### Search over pressure for a target volume per atom in Li4Cd2GeSnS8 (Pm)

At which pressure does the volume per atom of Li4Cd2GeSnS8 (Pm) come to 21.4 Å³, within 0.1 Å³? We answer this with calculations using PBEsol in the unnamed plane-wave code. The setup permits runs at 0, 0.5, 1 and 2 GPa. No intermediate or further settings enter the calculation.

At 0 GPa, the first calculation yields 21.6 Å³. So far the value is too high. We know that pressure lowers the volume per atom. The next run therefore uses 1 GPa and returns 21.1 Å³.

Drawing a straight line through the last two results, we expect the target at about 0.40 GPa. The run at 0.5 GPa, the nearest setting, yields 21.4 Å³. This lies within the tolerance, and the search ends after three runs.

The table below lists all runs described above, in the order in which we make them.

| pressure (GPa) | volume per atom (Å³) |
|---|---|
| 0 | 21.6 |
| 1 | 21.1 |
| 0.5 | 21.4 |